**Adjusting the lattice parameter c of SrZrAl2O6 (I-42m) by pressure**

Calculations with MACE-MPA-0 in MACE are carried out at several settings of pressure in order to determine where the lattice parameter c of SrZrAl2O6 (I-42m) reaches 7.5516 Å, within 0.0040 Å. Runs can be carried out at 0, 2.5, 5 and 10 GPa only.

At 5 GPa, the starting point, the calculation returns 7.5133 Å.

The present value is too low. As pressure usually shortens the lattice parameters, the appropriate next setting is 0 GPa. The calculation at this setting gives 7.5490 Å.

The result matches the target within the tolerance, and the workflow stops after two runs.